Task: find the strain along [100] under uniaxial stress at which the mean nearest-neighbour distance of ZrHfSe4 (P2_1/m) reached 2.689 Å, within 0.001 Å. Calculations were run with r2SCAN in VASP 6.6.1. The runs were limited to -3, -2, -1 and 0 %. No other settings were possible.

The first run, at -3 %, gave 2.671 Å. Result too low. Because stretching a crystal usually moves its atoms apart, the search moved to -2 %, which returned 2.681 Å.

Fitting a straight line to the last two runs gave about -1.2 %. The closest setting on hand, -1 %, was run next and gave 2.689 Å. That met the target within the tolerance. The search was closed after three runs.